The question to be answered is which of 13 crystals that contain carbon has a band gap of 1.529 eV, within 0.090 eV. The band gap is calculated for one candidate at a time with HSE06 in VASP 6.6.1. Prior to these calculations, each crystal structure was relaxed with r2SCAN.

Below, each candidate is listed together with its known mean atomic mass.

```json
[
  {"candidate": "LuAl3C3 (P6_3/mmc)", "mean atomic mass (u)": 42},
  {"candidate": "CaMgC4 (Cmmm)", "mean atomic mass (u)": 19},
  {"candidate": "TiNbWC3 (P3m1)", "mean atomic mass (u)": 60},
  {"candidate": "ZrNbWC3 (P3m1)", "mean atomic mass (u)": 67},
  {"candidate": "TiSiC2 (Pmc2_1)", "mean atomic mass (u)": 25},
  {"candidate": "Ge4SnC (P2_1)", "mean atomic mass (u)": 70},
  {"candidate": "TiSiC2 (P3m1)", "mean atomic mass (u)": 25},
  {"candidate": "SiC (rock salt)", "mean atomic mass (u)": 20},
  {"candidate": "Al4SeC2S (I-4)", "mean atomic mass (u)": 30},
  {"candidate": "Ga5Tl3C6 (Pm)", "mean atomic mass (u)": 74},
  {"candidate": "B2CS (I-42d)", "mean atomic mass (u)": 16},
  {"candidate": "Cr2Mo2C3 (C2/m)", "mean atomic mass (u)": 47},
  {"candidate": "Zr2HfSiC4 (P3m1)", "mean atomic mass (u)": 55}
]
```

The selection is guided by earlier results for crystals that contain carbon, in which a higher mean atomic mass mostly accompanies a smaller band gap.

Cr2Mo2C3 is calculated first. The result is 0.000 eV. As the result is too low, CaMgC4 is taken next, its mean atomic mass of 19 u being lower. The calculation gives 3.268 eV. A straight-line estimate gives a mean atomic mass of approximately 34 u for the target. Of the candidates left, Al4SeC2S lies nearest, at 30 u, and a value of 2.301 eV is found. A straight line through the last two results puts the target at a mean atomic mass of about 39 u. Of the remaining candidates, LuAl3C3 comes nearest (42 u), and it gives 0.718 eV. On the basis of the results obtained and the rule used to guide the search, the required crystal is expected to have a mean atomic mass between 30 u and 42 u. None of the candidates not yet calculated falls within this interval. The closest value found is that of Al4SeC2S, 2.301 eV, and the search is therefore ended after four runs.